The task is to find, among 11 crystals of four elements, a crystal whose effective hole mass is 1.691 mₑ within 0.070 mₑ. I run PBE in the unnamed plane-wave code for one candidate after another.

For each candidate, the band gap is known from earlier work, and I collect the values in the following table.

| candidate | structure | band gap (eV) |
|---|---|---|
| SrAg4PbO4 | C2 | 1.808 |
| VAu3Se3S | R3m | 0.474 |
| Cs4NbBiBr12 | R-3m | 0.481 |
| LaAl2GaO6 | R3 | 3.747 |
| Al3InSb2P2 | R3m | 0.368 |
| CdPb4Te2Se3 | Cm | 0.636 |
| ScInGe2O7 | C2 | 2.764 |
| Al3Ga2BN6 | P3m1 | 2.820 |
| YAl2BiO6 | R32 | 2.641 |
| ScAl2GaO6 | R3 | 4.467 |
| Y2Sc3Al3N8 | Pmm2 | 0.553 |

In earlier results for crystals of four elements, the band gap and the effective hole mass mostly rise together: a larger band gap usually means a larger effective hole mass. I let this guide the search. I begin the search with Al3InSb2P2 and obtain 0.197 mₑ. The result is below the target. I therefore choose Al3Ga2BN6, with a larger band gap of 2.820 eV, and get 0.783 mₑ. Too low. The next candidate should have a larger band gap, so I pick ScAl2GaO6 (4.467 eV), which gives 1.698 mₑ. So this crystal is the one I wanted, and I stop here.